### Which of the crystals that contain cadmium has the mean nearest-neighbour distance we want?

Which of 13 crystals that contain cadmium has a mean nearest-neighbour distance of 2.1915 Å, within 0.0500 Å? I calculate the mean nearest-neighbour distance with PBEsol in VASP 6.6.1, one candidate at a time. The mean atomic mass of each candidate is already known and listed below.

```
candidate,structure,mean atomic mass (u)
CdHg3Te4,P-4m2,153
VCdAsO6,P-1,37
ZrCdSeO2,P4/mmm,63
CdSe,NiAs type,96
Cd4TeS3,P-43m,84
Mg3CdH8,Cmmm,16
Cs2CdPbCl6,P4/mmm,80
CdNiPb8,C222,183
CdPb,R-3m,160
Y2CdPdSn4,P4/mmm,109
Cd2P3I,C2/c,74
HgCdSe2,P4/mmm,118
MgZnCdO3,P-3m1,42
```

Earlier results for crystals that contain cadmium show that those with a higher mean atomic mass mostly have a larger mean nearest-neighbour distance. I use this to choose the next candidate.

I begin the search with HgCdSe2 and obtain 2.8204 Å. Too high. The next candidate should have a lower mean atomic mass, so I pick MgZnCdO3 (42 u), which gives 2.1662 Å. This is the crystal I was looking for, so the search ends after two runs.